The aim of this search is to find the strain along [1-100] under uniaxial stress at which the mean nearest-neighbour distance of MoTeS (R3m) reaches 2.5505 Å, within 0.0004 Å. Each run is an rVV10 calculation in the unnamed plane-wave code. Calculations are possible at -1, 0, +1 and +2 %. Settings in between these values are not covered.

Starting at 0 %, the calculation returns 2.5590 Å.

So far the value is too high. It is known that stretching a crystal usually moves its atoms apart, and this points to -1 % as the next setting. The run there returns 2.5507 Å.

That is close enough to the target of 2.5505 Å, and the search stops after two runs.